# Searching among crystals that contain gallium for a given mean nearest-neighbour distance

Task: among 9 crystals that contain gallium, find one with a mean nearest-neighbour distance of 2.16 Å ± 0.03 Å. Each candidate is calculated separately with LDA in CP2K 2026.2. The table gives the known mean atomic mass of every candidate.

| candidate | structure | mean atomic mass (u) |
|---|---|---|
| AlGaIn2O4 | P-3m1 | 48.8 |
| GaSb | P4/nmm | 95.7 |
| Ga3In2Sb5 | R3m | 104.8 |
| Ga2PN | P-4m2 | 46.1 |
| ScGaCu2O4 | P-3m1 | 38.2 |
| Cr4GaTlC2 | P-6m2 | 63.3 |
| Ga4As3P | Pmm2 | 66.8 |
| GaInGe2Te5 | P3m1 | 107.5 |
| AgGaS2 | I-42d | 60.4 |

The mean atomic mass serves as a guide here, since earlier results for crystals that contain gallium show that a higher mean atomic mass mostly comes with a larger mean nearest-neighbour distance. We start with Ga2PN and obtain 2.09 Å. The value falls short of the target, so the next candidate has a higher mean atomic mass. AlGaIn2O4, at 48.8 u, gives 2.02 Å. Against the rule of thumb, the value for AlGaIn2O4 is further from the target. The mean atomic mass is clearly not the whole story. Since that is too low, Cr4GaTlC2, with a higher mean atomic mass of 63.3 u, is next. Result: 2.14 Å. That is the crystal sought. Search complete after three runs.